Calculations with PBE+D3 in CP2K 2026.2 are used to determine the pressure at which the lattice parameter a of GeO2 (rutile) comes to 4.4168 Å, within a tolerance of 0.0040 Å. Runs can be made at 0, 2.5, 5, 7.5 and 10 GPa, but not at values in between or beyond these.

The search opens with a run at 0 GPa, and the result is 4.4840 Å. The result up to this point is too high. It is known that pressure usually shortens the lattice parameters, so the setting has to be shifted accordingly, and with 2.5 GPa the calculation gives 4.4603 Å. Drawing a straight line through the two latest results, we expect the target near 7.1 GPa. We therefore run at 7.5 GPa, the closest setting available, and obtain 4.4183 Å. The result is close enough to the target value of 4.4168 Å to fall within the tolerance, and the search is complete after three runs.